## Pressure required for a specified band gap in NaF (rock salt)

The task is to determine the pressure that brings the band gap of NaF (rock salt) to 7.23 eV within 0.06 eV. All runs use PBE+D3 in PySCF 2.15.1. Structural relaxation was done separately, with r2SCAN, prior to these calculations. Calculations can be carried out for 0, 2, 4 and 8 GPa only, and at no other setting.

Starting at 0 GPa, the calculation gives 6.63 eV.

Result of the first run, made at an extreme setting: too low. This leaves settings on one side only. 2 GPa is run next and gives 6.85 eV.

The last two runs, joined by a straight line, give an estimate of about 5.5 GPa. The next run is at 4 GPa, the nearest setting available, and gives 7.05 eV.

The result moved toward the target but did not reach it, so the search continues to 8 GPa, which gives 7.35 eV.

The results for the adjacent settings 4 GPa and 8 GPa enclose 7.23 eV, yet each lies outside the tolerance. The closest result belongs to 8 GPa and amounts to 7.35 eV. Joining the two results by a straight line gives an estimate of about 6.4 GPa for the target.